Locating the strain along [0001] under uniaxial stress that yields a desired volume per atom for Ni2Ge (P6_3/mmc)

At which strain along [0001] under uniaxial stress does the volume per atom of Ni2Ge (P6_3/mmc) reach 11.57 Å³, within 0.01 Å³? We answer this with PBEsol calculations in GPAW 26.7.0. Runs can be carried out only at 0, +1, +2 and +3 %, with no intermediate settings.

The first run, at 0 %, gives 11.45 Å³.
The value obtained so far is too low. It is known that stretching a crystal usually gives it more volume, so the search moves to +1 % and obtains 11.51 Å³.
A linear estimate from the last two points places the target near +2.0 %. We run the closest setting, +2 %, and obtain 11.58 Å³.
The result is close enough to the target of 11.57 Å³, so no further runs are needed.